Let's find, for Fe4Ni3Pt (Cmmm), the strain along [010] under uniaxial stress at which the volume per atom is 12.125 Å³, allowing 0.004 Å³ either way. The calculations are done with MACE-MPA-0 in MACE. The runs available to us cover -1, 0, +1 and +2 %, and nothing in between.

The first run, at +2 %, gives 12.187 Å³. So far the result is too high. We know that stretching a crystal usually gives it more volume. That points us to +1 %, which comes out at 12.152 Å³. A linear estimate from the last two runs points to about +0.2 %. Taking the nearest available setting, 0 %, we get 12.124 Å³. So we are within the tolerance of the target and can stop here.

Below is every run from the steps above, kept in the order they happened.

| strain (%) | volume per atom (Å³) |
|---|---|
| 2 | 12.187 |
| 1 | 12.152 |
| 0 | 12.124 |